### Search among crystals of space group Pmmm that contain palladium for a given maximum atomic spin moment

Among 8 crystals of space group Pmmm that contain palladium, we look for one with a maximum atomic spin moment of 3.67 μB, to within 0.07 μB. Candidates are calculated one after another with PBE in VASP. The geometries come from an earlier relaxation with PBEsol.

For each candidate, the density of states near the Fermi level is already available from previous calculations:

```
candidate    DOS within 0.2 eV of the Fermi level (states/eV per atom)
FeNiPdPt                                                         0.876
FeCo2Pd                                                          0.953
MnFe2Pd3                                                         0.597
Co3Pd3Si2                                                        0.903
MnFe3Pd2Pt2                                                      1.082
Fe2PdPt                                                          0.640
Fe2CoNi4Pd                                                       0.679
Ni3Pd2Pt3                                                        1.589
```

The choice is guided by earlier results for crystals of space group Pmmm that contain palladium: in these, a higher density of states near the Fermi level mostly comes with a smaller maximum atomic spin moment.

First candidate: MnFe3Pd2Pt2, with 3.27 μB. The last result is too low, so the next candidate has a lower density of states near the Fermi level: FeCo2Pd, with 0.953 states/eV per atom. It gives 2.62 μB. Against expectation, FeCo2Pd moved the result away from the target. The density of states near the Fermi level alone does not determine the outcome. The search goes on. Since the value is below the target, we move to a lower density of states near the Fermi level and take Fe2PdPt, whose density of states near the Fermi level is 0.640 states/eV per atom. The result is 2.88 μB. Too low. Next is a crystal with a lower density of states near the Fermi level, namely MnFe2Pd3 (0.597 states/eV per atom), which gives 3.69 μB. This is the crystal that was looked for. The search took four runs.